Here the biaxial strain in the (001) plane is varied until the calculated density of Hf3Ni2Si3 (Cmcm) lies within 0.010 g/cm³ of 9.831 g/cm³. All runs use PET-OMat-S in UPET. The available settings are 0, +0.5, +1 and +1.5 %, and runs at any other setting are not possible.

The search begins at +0.5 %, where the calculation gives 9.963 g/cm³.

The latest result is too high. The next setting is taken from the side indicated by the fact that stretching a crystal usually lowers its density, so the search proceeds to +1.5 %, where the value is 9.835 g/cm³.

This result lies within the tolerance around the target of 9.831 g/cm³, so the search stops here after two runs.